The goal was to identify which of 9 crystals with the zinc-blende structure has a band gap of 2.37 eV to within 0.05 eV. For this purpose, the band gap was calculated with G0W0@LDA in ABINIT, one candidate after another. The geometries underlying these results were relaxed with r2SCAN in a preceding step.

Each candidate's mean atomic mass was known beforehand and is given in the table below.

| candidate | mean atomic mass (u) |
|---|---|
| CdS | 72.23 |
| SiGe | 50.36 |
| InP | 72.90 |
| AlP | 28.98 |
| GeC | 42.32 |
| ZnO | 40.69 |
| ZnS | 48.72 |
| ZnSe | 72.18 |
| ZnTe | 96.49 |

Among crystals with the zinc-blende structure, earlier results indicate that a higher mean atomic mass is mostly accompanied by a smaller band gap. This relation was used to select the next candidate.

1. The first candidate, CdS, gives a band gap of 2.08 eV.
2. This is below the target, so we turned to a crystal with a lower mean atomic mass, namely ZnSe (72.18 u), which gives 2.01 eV.
3. The result for ZnSe did not follow the expected trend and moved away from the target, a reminder that the mean atomic mass is not all that matters. The search went on from there. As the value lies below the target, the search continued with SiGe, which has a lower mean atomic mass of 50.36 u and gives 0.97 eV.
4. Against the rule of thumb, SiGe yields a value further from the target, so the mean atomic mass alone cannot account for the trend. We continued with the candidates still left. As the value lies below the target, the search continued with AlP, which has a lower mean atomic mass of 28.98 u and gives 2.38 eV.

This crystal is therefore the one sought, and the search ended after four runs.